## Matching a wanted density of states near the Fermi level within films with (110) faces that contain palladium

Question: which of 9 films with (110) faces that contain palladium has a density of states near the Fermi level of 2.4 states/eV per atom, within 0.1 states/eV per atom? The density of states near the Fermi level is calculated one candidate at a time with PBE in GPAW 26.7.0. Each candidate's mean nearest-neighbour distance is already known from earlier calculations, as listed below.

| candidate | crystal structure | film | mean nearest-neighbour distance (Å) |
|---|---|---|---|
| NiPdSiGe(110) | Pmm2 | 4.7 Å | 2.37 |
| MnAlNiPd(110) | P4mm | 6.3 Å | 2.49 |
| LiAgPdGe(110) | – | 9 Å, Pd at the surface | 2.62 |
| Ti2Pd(110) | I4/mmm | 8.8 Å | 2.69 |
| Pd(110) | fcc | 9.8 Å | 2.73 |
| LiGa2Pd(110) | Heusler | 8.8 Å | 2.64 |
| MnZnPd2(110) | Pmmm | 4.5 Å | 2.62 |
| ScZnAlPd(110) | F-43m | 9.0 Å | 2.67 |
| PdIr(110) | P4/mmm | 5.8 Å | 2.68 |

Earlier results for films with (110) faces that contain palladium show that those with a larger mean nearest-neighbour distance mostly have a higher density of states near the Fermi level. This guides the choice of the next candidate.

1. PdIr(110) is calculated first and gives 1.7 states/eV per atom.
2. To bring the value up, Pd(110) is chosen for its larger mean nearest-neighbour distance (2.73 Å). Result: 2.3 states/eV per atom.

This crystal is the one that was looked for, and the search ends.